Which of 10 crystals that contain hafnium has a longitudinal speed of sound of 6.5 km/s, within 0.1 km/s? The longitudinal speed of sound is calculated with PET-MAD-S 1.6 in UPET, one candidate at a time.

The following table lists the mean nearest-neighbour distance of each candidate, taken from earlier calculations.

```
candidate              mean nearest-neighbour distance (Å)
HfNbCN (P4/mmm)                                     2.2468
Zr2HfV2N5 (R-3m)                                    2.1702
Hf2SeS (Imm2)                                       2.6428
Hf3TaSi3Ge (Pm)                                     2.5556
Zr2HfTiSi4 (P2_1)                                   2.5422
Zr2Hf2CN3 (R-3m)                                    2.2870
Hf2VCN2 (Immm)                                      2.1978
HfPtSi (half-Heusler)                               2.6259
HfTiN2 (C2)                                         2.1632
Hf2SiN4 (I-42d)                                     1.8382
```

Since earlier results for crystals that contain hafnium show that those with a larger mean nearest-neighbour distance mostly have a lower longitudinal speed of sound, the mean nearest-neighbour distance of each candidate offered a guide to where its longitudinal speed of sound would lie.

1. The search starts with Hf3TaSi3Ge, which gives a longitudinal speed of sound of 5.0 km/s.
2. The result is too low. Turning to a smaller mean nearest-neighbour distance, the next candidate is HfTiN2 (2.1632 Å), which gives 6.5 km/s.

This matches the target of 6.5 km/s, so the search stops with this crystal.